**Finding the pressure that gives CaLi2SiO4 (I-42m) a chosen change in volume per atom**

The change in volume per atom of CaLi2SiO4 (I-42m) is to be brought to -6.417 %, within 0.300 %, by choosing the pressure. PBEsol calculations in the unnamed code are used. Calculations are available only at 2.5, 5, 7.5 and 10 GPa.

The first run is made at 2.5 GPa. The result is -2.504 %. A result that is too high at an extreme setting leaves settings on one side only. The search therefore continued with 7.5 GPa. This run gave -6.574 %. This is close enough to the target. The search took two runs in all.